Target: an effective hole mass of 0.299 mₑ ± 0.010 mₑ, among 9 crystals of space group P3m1 that contain selenium. Each effective hole mass is calculated individually with r2SCAN in VASP 6.6.1. Before these calculations, all structures had been relaxed with PBE. Known values of band gap from earlier calculations are collected here for all candidates.

```
candidate,band gap (eV)
Cd8TeSe7,0.93
Li3LaSeC,1.98
Zn2TeSe,0.92
ZnCdSe2,1.15
Mn3CdSe4,0.85
YAgSe2,1.23
CaTiSeO2,0.89
MgCdSeS,1.69
Mg3Cd3SeS5,2.11
```

In earlier results for crystals of space group P3m1 that contain selenium, the effective hole mass is mostly larger where the band gap is larger. The search relies on this within these crystals.

1. The search begins with CaTiSeO2, whose effective hole mass is 0.583 mₑ.
2. Too high. The next candidate, Mn3CdSe4, has a smaller band gap of 0.85 eV and gives 0.302 mₑ.

After two runs, Mn3CdSe4 reaches 0.302 mₑ and so matches 0.299 mₑ.